The goal is a mean nearest-neighbour distance of 1.981 Å for Lu2ScAlO6 (C2/m), give or take 0.001 Å. The question is what strain along [010] under uniaxial stress gets there. We use PBEsol calculations in VASP to find out. Runs were possible at a fixed set of settings only. These were -3, -1.5, 0, +1.5 and +3 %.

We start at 0 %. The result is 1.973 Å. The current value is too low. Here the physics helps, since stretching a crystal usually moves its atoms apart. The next setting is therefore +3 %. It gives 1.981 Å. The target is reached, and the search ends after two runs.